For TaAgO3 (Fd-3m), we search for the biaxial strain in the (110) plane that gives an in-plane stress of -5.55 GPa within 0.60 GPa, using MACE-MPA-0 in MACE. For this question, the data set offers runs at -2.4, -1.2, +1.2 and +2.4 % and nowhere else.

A first run at +2.4 % returns 5.46 GPa.

The value so far is too high. Since more stretching needs more tensile stress, the search moves to -1.2 %, which gives -2.83 GPa.

A linear estimate from the last two runs puts the target near -2.4 %. We run at -2.4 %, the closest setting available, and obtain -5.65 GPa.

That matches the target of -5.55 GPa within the tolerance, and the search ends after three runs.